The target is a substitution energy of -0.63 eV, within 0.07 eV, among 15 tin-doped crystals. Each candidate is calculated in turn with MACE-MPA-0, using MACE. Below, the change in volume per atom of each candidate is given as found in earlier calculations.

```
candidate   crystal structure                                                             defect  change in volume (%)
SrYPb6                  Fm-3m                                         Sn-doped, cell of 32 atoms                  -0.2
GaAs                    I-4m2  Sn-doped, −3% biaxial strain in the (001) plane, cell of 32 atoms                   1.2
Al7Si                  P4/mmm                                         Sn-doped, cell of 64 atoms                   1.5
AlCuRu           half-Heusler                                         Sn-doped, cell of 24 atoms                   1.7
Li3TlTe3                Pm-3m                                         Sn-doped, cell of 28 atoms                  -0.9
AlGaAg2O4               P-3m1                                         Sn-doped, cell of 32 atoms                   2.4
Zr2Rh2BiSb                R3m                                         Sn-doped, cell of 24 atoms                  -0.5
LaInCu2O4                C2/m                                         Sn-doped, cell of 32 atoms                  -0.6
Si3Ge3N8                   P3                                         Sn-doped, cell of 28 atoms                   2.5
Al2InP3                    Cm                                         Sn-doped, cell of 36 atoms                  -0.2
TiNiSi                   Pnma                                         Sn-doped, cell of 24 atoms                   3.2
Ga3Sb2As                   Pm                                         Sn-doped, cell of 24 atoms                   1.8
GaInO3                    R-3                                         Sn-doped, cell of 40 atoms                   1.8
WGe2                   I4/mmm                                         Sn-doped, cell of 27 atoms                   1.5
AlInS3                    R3c                                         Sn-doped, cell of 30 atoms                   0.4
```

Among tin-doped crystals, a larger change in volume per atom has mostly gone with a higher substitution energy in earlier results, and the search uses this to choose. Starting with Sn-doped GaAs gives 1.30 eV. Too high a value calls for a smaller change in volume per atom. The candidate Sn-doped Li3TlTe3, with -0.9 %, is calculated next and gives -0.59 eV. With this result, the crystal sought has been found, and the search stops after two runs.